Using LDA in CP2K, we search for the biaxial strain in the (001) plane at which Na4SeS (P4/mmm) has a minimum direct gap of 2.16 eV, to within 0.01 eV. Calculations are available only at -2, -1, 0, +1 and +2 %.

We begin at +1 %, which gives 2.09 eV. With the value too low and only one point available, the direction is unclear. A second run at −1 % gives 2.16 eV. With this, the search for 2.16 eV is complete after two runs.